Aim: a crystal among 10 crystals of the NiAs type with a longitudinal speed of sound of 6.485 km/s, within 0.100 km/s. Method: PBE in CP2K 2026.2, one candidate at a time. The table below lists the mean nearest-neighbour distance of each candidate, taken from earlier calculations.

```
candidate	mean nearest-neighbour distance (Å)
HfC	2.36
NbAs	2.64
InP	2.79
SiGe	2.65
ZrN	2.31
PbS	3.03
HfN	2.27
TaN	2.23
YN	2.48
MoN	2.19
```

Among crystals of the NiAs type, a larger mean nearest-neighbour distance has mostly gone with a lower longitudinal speed of sound in earlier results. I let this guide my choice.

Run 1: HfN, with a longitudinal speed of sound of 5.993 km/s. Since the result falls short of the target, I choose MoN, with a smaller mean nearest-neighbour distance of 2.19 Å. It yields 7.462 km/s. Linear estimate from the last two results: the target at a mean nearest-neighbour distance near 2.24 Å. The closest remaining candidate is TaN, with 2.23 Å, and it yields 6.451 km/s. This is the crystal sought. The search is complete.